Search for the biaxial strain in the (100) plane that yields a target band gap in Ga3AlAs4 (I-42m)

A target band gap of 1.267 eV for Ga3AlAs4 (I-42m), within 0.010 eV, is approached by varying the biaxial strain in the (100) plane, with each run computed using r2SCAN in GPAW. Only the settings 0, +0.5, +1 and +1.5 % were accessible to the calculations.

An initial run at 0 % yields 1.339 eV. The value from the first run at an extreme setting was found to be too high, which left settings on one side only. +0.5 % was taken next and gave 1.262 eV. This result is within the tolerance, so the search was concluded.